We now ask which of 9 crystals that contain indium has a mean nearest-neighbour distance of 2.1121 Å, within 0.0200 Å. The mean nearest-neighbour distance is calculated with LDA in VASP 6.6.1, one candidate at a time. Each candidate comes with a known mean atomic mass, listed here.

```
candidate	mean atomic mass (u)
AlGa2InAs4 (Cm)	73
ScInCu2O4 (C2/m)	44
Al2GaInP4 (P3m1)	45
Ga7InAs8 (P3m1)	75
In3SbAsP (Imm2)	95
Lu2GaInO6 (P-3m1)	63
Sc2AlIn3N6 (C2/m)	45
AlIn5Sb6 (Pm)	111
TiInN2 (P4/mmm)	48
```

In earlier results for crystals that contain indium, crystals whose mean atomic mass is higher mostly have a mean nearest-neighbour distance that is larger. This gives us a reasonable order in which to try the candidates.

The first candidate is AlGa2InAs4, and its mean nearest-neighbour distance comes out as 2.4542 Å. That lies above the target, so we look for a lower mean atomic mass. The choice is ScInCu2O4, whose mean atomic mass is 44 u, and the result is 1.8814 Å. The last two results give a linear estimate. The target should lie at a mean atomic mass of about 56 u. Among those left, Lu2GaInO6 is closest at 63 u. It yields 2.1101 Å. Since this falls within the tolerance, this crystal is the answer, found after three runs.